### Finding a crystal with a given effective electron mass among crystals of four elements

This search runs through 12 crystals of four elements, one calculation at a time, until one has an effective electron mass of 0.124 mₑ, within 0.020 mₑ. All calculations use PBEsol in GPAW.

For each of the candidates, the minimum direct gap is known from previous calculations:

| candidate | structure | minimum direct gap (eV) |
|---|---|---|
| ZnCd4SeS4 | Cm | 0.9 |
| Al3InAs3P | Pm | 1.2 |
| K2Hg3Sn2S8 | C2 | 1.8 |
| Y2AlInN4 | P3m1 | 1.1 |
| Al3Cu2AgO6 | C2/m | 2.2 |
| Mg3Zn3Se5S | P3m1 | 1.7 |
| NaAs3H2O9 | P-1 | 2.8 |
| YAgSO | Pmm2 | 1.1 |
| MgPbSeS | R3m | 1.0 |
| Al5InSb2As4 | Pmm2 | 0.6 |
| Cs2Tl2I3Cl3 | R3m | 0.9 |
| Ba2SrSeO6 | R-3 | 2.7 |

The choice of candidates is guided by what earlier results show for crystals of four elements: a larger minimum direct gap usually comes with a larger effective electron mass. For MgPbSeS, tried first, the effective electron mass is 0.267 mₑ. To bring the value down toward the target, we take Al5InSb2As4, with a smaller minimum direct gap of 0.6 eV. Its result is 0.118 mₑ. This result is within the tolerance, and so this crystal is the answer to the search.